To find where the in-plane stress of GeSn2Te3 (P-3m1) comes to 1.054 GPa, within 0.100 GPa, we vary the biaxial strain in the (0001) plane and calculate each setting with MACE-MPA-0 in MACE 0.3.16. We can compute the crystal only at -2, -1, +1 and +2 %.

The search opens at -2 % with a result of -1.119 GPa.

The value so far is too low. Since more stretching needs more tensile stress, the next run moves to -1 %, which gives -0.549 GPa.

A straight line through the last two runs reaches the target at about +1.8 %. The nearest available setting is +2 %, and it gives 1.011 GPa.

That is within the tolerance, so the search stops here.